### Determination of the biaxial strain in the (0001) plane at which Al2PN (P3m1) attains a target in-plane stress

The aim was to find the biaxial strain in the (0001) plane for which the in-plane stress of Al2PN (P3m1) equals 2.61 GPa to within 0.50 GPa. To this end, PBEsol calculations were run with Quantum ESPRESSO 7.5. Runs are available at -2.4, -1.2, +1.2 and +2.4 % only.

The search was started at -1.2 %. The result was -2.48 GPa. So far the result is too low. It is known that more stretching needs more tensile stress. Accordingly, +1.2 % is chosen as the next setting, and 2.70 GPa is obtained. The target of 2.61 GPa is thus met within the tolerance, and the search is ended after two runs. By interpolation between the runs, exactly 2.61 GPa would be reached at about +1.16 %.